We set out to find which strain along [010] under uniaxial stress gives ZrHfTa2Te8 (P2/m) a transverse strain of 0.29 %, within 0.05 %, by calculating with r2SCAN+D3(BJ) in VASP. The calculations can only be run at a fixed set of settings, however: -2.4, -1.2, +1.2 and +2.4 %.

Starting at +1.2 %, we obtain -0.27 %.

Because a crystal that is stretched in one direction usually shrinks across it, a value that is too low points towards -2.4 %. Running that setting yields 0.55 %.

A linear estimate from the last two runs points to roughly -1.3 %, so the next run is at -1.2 %, the nearest available, giving 0.29 %.

The result is within the tolerance, so the search finishes after three runs.